At what strain along [001] under uniaxial stress does SiO2 (rutile) attain a volume per atom of 7.676 Å³, to within 0.009 Å³? Calculations with BKS in LAMMPS are used to answer this. Calculations are available only at the following settings: -3, -1.5, 0, +1.5 and +3 %.

The first run, at 0 %, gives 7.625 Å³. So far the value is too low. It is known that stretching a crystal usually gives it more volume. The search therefore moves to +3 %, and the result is 7.714 Å³. A linear estimate from the last two runs places the target near +1.7 %. The closest setting available is +1.5 %, which yields 7.670 Å³. The result lies within the tolerance, so the search is concluded.